You wanted to know what share of Al replaced by In brings the lattice parameter b of Al4GaSb5 (Imm2) to 22.7836 Å, give or take 0.0500 Å. I ran PBEsol calculations in VASP to find out. We can run at 0, 25, 50, 75 and 100 %, but not at anything in between or beyond those.

I started at 50 %, which gave 22.2461 Å. Too low, then, though from one point there's no telling which way to go. I therefore did a second run at 100 %, which came out at 22.7743 Å. That falls within the tolerance, so no further runs were needed.